Among 8 crystals of space group R-3m, one with an elastic constant C33 of 90 GPa is sought. The tolerance is 10 GPa. Candidates are calculated one after the other with PET-OMAD-S in UPET. Each candidate already has a calculated mean nearest-neighbour distance. The values are as follows.

| candidate | mean nearest-neighbour distance (Å) |
|---|---|
| RbKH2 | 2.870 |
| ZrHfN2 | 2.247 |
| K3Cu3Sb2 | 2.899 |
| MgPb3S4 | 2.830 |
| NaTaN2 | 2.200 |
| CsInS2 | 2.846 |
| HfTi4N5 | 2.123 |
| Al4C3 | 1.967 |

Earlier results cover crystals of space group R-3m. In them, a lower elastic constant C33 usually accompanies a larger mean nearest-neighbour distance. That trend guides which candidate comes next.

1. A first calculation for NaTaN2 gives 190 GPa.
2. That is too high. The next candidate has a larger mean nearest-neighbour distance. It is ZrHfN2, with a mean nearest-neighbour distance of 2.247 Å. It gives 373 GPa.
3. For ZrHfN2, the value went the wrong way. The rule of thumb failed here. The mean nearest-neighbour distance alone does not decide. The search continues. Since the value exceeds the target, K3Cu3Sb2 follows, with a larger mean nearest-neighbour distance (2.899 Å) and a result of 41 GPa.
4. A straight line through the last two results puts the target at a mean nearest-neighbour distance of about 2.803 Å. Of the remaining candidates, MgPb3S4 comes nearest, at 2.830 Å. It gives 91 GPa.

This is the crystal sought. The search is complete.